## Screening films that contain tantalum for a specified density of states near the Fermi level

The task is to find, among 12 films that contain tantalum, a crystal with a density of states near the Fermi level of 0.23 states/eV per atom within 0.03 states/eV per atom. We use PBEsol in the unnamed code and treat the candidates one by one.

The table below lists the mean nearest-neighbour distance for every candidate, taken from earlier calculations.

```
candidate       crystal structure                     film  mean nearest-neighbour distance (Å)
Ta6Mo(001)                   C2/m                   14.5 Å                                2.747
TiTaNb2C4(110)               P4mm                    6.6 Å                                2.124
TaSiC2(11-20)                P3m1                    4.8 Å                                1.903
Ti2TaBi(110)                    –  12 Å, Bi at the surface                                2.777
Hf2TaSi2(100)              P4/mbm                   13.6 Å                                2.564
Ti2Ta3C5(110)                   –   8 Å, Ti at the surface                                2.105
TaMo3N4(010)                 C2/m                    5.7 Å                                2.037
Ta2VC3(010)                  Immm                    8.7 Å                                2.076
Ta2NbN3(10-10)              P-62c                   13.5 Å                                2.042
Ta6Al7(10-11)                   –  13 Å, Al at the surface                                2.629
TaCo2Cu(11-20)               P3m1                    5.3 Å                                2.395
TaNb2N3(11-20)              P-6m2                    5.9 Å                                2.098
```

Earlier results for films that contain tantalum show that those with a larger mean nearest-neighbour distance mostly have a higher density of states near the Fermi level. This guides the choice of candidates.

For Ti2TaBi(110), our first candidate, the calculation yields 0.87 states/eV per atom. The value lies above the target. We therefore choose TiTaNb2C4(110), with a smaller mean nearest-neighbour distance of 2.124 Å, and obtain 0.28 states/eV per atom. A linear estimate from the last two results places the target near a mean nearest-neighbour distance of 2.069 Å. We take Ta2VC3(010), the closest of those left at 2.076 Å, and obtain 0.38 states/eV per atom. The result for Ta2VC3(010) moves away from the target, against the rule of thumb, so the mean nearest-neighbour distance is not all that counts. We continue the search. We are above the target and move to TaSiC2(11-20), whose mean nearest-neighbour distance of 1.903 Å is smaller. This gives 0.23 states/eV per atom. The crystal therefore satisfies the condition, and the search stops here.